Finding the strain along [100] under uniaxial stress that gives Ba2ZrTiO6 (Pmm2) a chosen uniaxial stress

For Ba2ZrTiO6 (Pmm2), I searched for the strain along [100] under uniaxial stress that gives a uniaxial stress of -1.999 GPa within 0.400 GPa, using calculations with PET-OMat-S in UPET. The settings available to me were -1.6, -0.8, +0.8 and +1.6 %, and no others.

At +0.8 %, where I began, the value came out as 1.680 GPa. The value so far was too high. Since more stretching needs more tensile stress, I moved to -0.8 %, which gave -1.914 GPa. Since this lies within the tolerance, I took it as the final result and stopped.